Calculations with MACE-MPA-0 in MACE 0.3.16 are used to find the biaxial strain in the (010) plane at which ScInCu2O4 (C2/m) has a volume per atom of 14.088 Å³, to within 0.020 Å³. Calculations are available for 0, +1, +2 and +3 % only.

The search is started at 0 %, which gives 13.753 Å³.

It is known that stretching a crystal usually gives it more volume. As the current value is too low, +2 % is run next and gives 14.077 Å³.

The target is thus met within the tolerance after two runs.